**A search among crystals of space group R-3m for a given maximum zone-centre phonon frequency without LO shift**

Which of 14 crystals of space group R-3m has a maximum zone-centre phonon frequency without LO shift of 262.4 cm⁻¹, within 9.0 cm⁻¹? The maximum zone-centre phonon frequency without LO shift is calculated for one candidate at a time, with PBE+D3(BJ) in GPAW.

For each candidate, the known mean atomic mass is shown in the table.

```
candidate  mean atomic mass (u)
Sb2Se3                     96.1
Ca2N                       31.4
GaP                        50.3
CdI2                      122.1
As                         74.9
Sb2TeSe2                  105.8
NbSe2                      83.6
Sb2S3                      67.9
NiCl2                      43.2
NbS2                       52.3
GaS                        50.9
Sb2Te2Se                  115.5
TaS2                       81.7
MgI2                       92.7
```

We choose candidates using a trend in earlier results for crystals of space group R-3m. In these, the maximum zone-centre phonon frequency without LO shift is mostly lower when the mean atomic mass is higher.

For TaS2, the first candidate, the calculated maximum zone-centre phonon frequency without LO shift is 379.7 cm⁻¹. This is too high, so the next candidate has a higher mean atomic mass: Sb2Te2Se, with 115.5 u. It gives 179.4 cm⁻¹. Joining the last two results by a straight line points to a mean atomic mass near 101.5 u. Sb2TeSe2 is nearest among those left, with 105.8 u, and gives 192.2 cm⁻¹. The value falls short of the target. NbSe2, whose mean atomic mass is lower at 83.6 u, is calculated next. It gives 313.3 cm⁻¹. A linear estimate from the last two results gives a mean atomic mass of about 92.9 u. The closest remaining candidate is MgI2, at 92.7 u. It gives 266.8 cm⁻¹. This is the crystal we were looking for. No more candidates are needed.